In this example, the question is which of 10 crystals of space group Cm that contain arsenic has a Debye temperature of 222 K, within 9 K. We calculate the Debye temperature for one candidate at a time, using PBEsol in the unnamed plane-wave code. The table below collects the mean nearest-neighbour distance for all candidates, known from earlier calculations.

```
candidate     mean nearest-neighbour distance (Å)
Al2B4Sb2AsP3                                2.117
Al5GaAs3P3                                  2.390
Al6SbAsP4                                   2.396
Al5InSbAs4P                                 2.450
Al2B4Sb2As3P                                2.165
AlGaIn2As3P                                 2.453
Ga3In3SbAs5                                 2.512
AlGaInAsP2                                  2.409
GaIn4Sb3As2                                 2.650
Al3SbAsP                                    2.435
```

Earlier results for crystals of space group Cm that contain arsenic show that those with a larger mean nearest-neighbour distance mostly have a lower Debye temperature. We can use this to guide the choice.

We begin with Al5GaAs3P3. Its calculated Debye temperature is 428 K. The value lies above the target. A crystal with a larger mean nearest-neighbour distance is therefore next: GaIn4Sb3As2, whose mean nearest-neighbour distance is 2.650 Å. It gives 218 K. This crystal matches the target, which ends the search after two runs.